The task is to find a crystal among 14 crystals that contain tungsten whose formation energy is -1.4659 eV/atom. A deviation of 0.1000 eV/atom is allowed. We calculate one candidate after another with PBEsol in VASP.

We already have the mean atomic mass of each candidate. The table shows these values.

\begin{tabular}{lrr}
\hline
candidate & structure & mean atomic mass (u) \\
\hline
WSeO6 & P4mm & 45 \\
TiW2CN2 & P-6m2 & 76 \\
W3MoS12 & P4/mmm & 65 \\
W2GeC & R-3m & 113 \\
CdCuW2O8 & P2 & 56 \\
HfW2SiO10 & Pmm2 & 52 \\
Y2WSiO8 & I-4 & 43 \\
WGePbO6 & P2 & 62 \\
WSi & CsCl type & 106 \\
V3WO8 & Cmmm & 39 \\
FeW & P4/nmm & 120 \\
VWN & R3m & 83 \\
CrW2B2C & Amm2 & 76 \\
WPbO5 & Amm2 & 67 \\
\hline
\end{tabular}

We know something about crystals that contain tungsten from earlier results. Their mean atomic mass and formation energy mostly rise together. So a candidate with a higher mean atomic mass likely has a higher formation energy.

The first calculation is for WSi. It gives 0.0524 eV/atom.

This is too high. So we pick a crystal with a lower mean atomic mass: WPbO5, with 67 u. It gives -1.5199 eV/atom.

This is the crystal we were looking for. The search stops here.